## Finding a crystal with a given transverse speed of sound among crystals of space group R-3m

We search 12 crystals of space group R-3m for one with a transverse speed of sound of 3.888 km/s, within 0.080 km/s. One candidate at a time is calculated with PET-OMat-S in UPET.

Before choosing, we collect what is already known. Earlier calculations provide the volume per atom for each candidate:

```json
[
  {"candidate": "Ta7Ni6", "volume per atom (Å³)": 14.50},
  {"candidate": "Mn5Si2", "volume per atom (Å³)": 11.00},
  {"candidate": "Nb2Cr3Mo", "volume per atom (Å³)": 14.85},
  {"candidate": "NiSnTe2", "volume per atom (Å³)": 24.32},
  {"candidate": "CoNiRu2", "volume per atom (Å³)": 12.44},
  {"candidate": "Be2AlGaIr4", "volume per atom (Å³)": 12.59},
  {"candidate": "CoNi2Pt", "volume per atom (Å³)": 12.32},
  {"candidate": "SrZrBi2", "volume per atom (Å³)": 32.48},
  {"candidate": "HfTaSi2", "volume per atom (Å³)": 18.04},
  {"candidate": "Y2ScAlN4", "volume per atom (Å³)": 12.34},
  {"candidate": "ZrNiSi4", "volume per atom (Å³)": 15.88},
  {"candidate": "Ta2Re3", "volume per atom (Å³)": 16.21}
]
```

Among crystals of space group R-3m, a larger volume per atom mostly goes with a lower transverse speed of sound, as earlier results show. We use this to choose among the candidates.

Starting with SrZrBi2, we obtain 1.511 km/s.

To raise the result, we choose a smaller volume per atom. The candidate Nb2Cr3Mo (14.85 Å³) gives 2.523 km/s.

The result is below the target. The next choice is a crystal with a smaller volume per atom: Mn5Si2, at 11.00 Å³. It gives 3.857 km/s.

Mn5Si2 meets the target with 3.857 km/s. The search took three runs.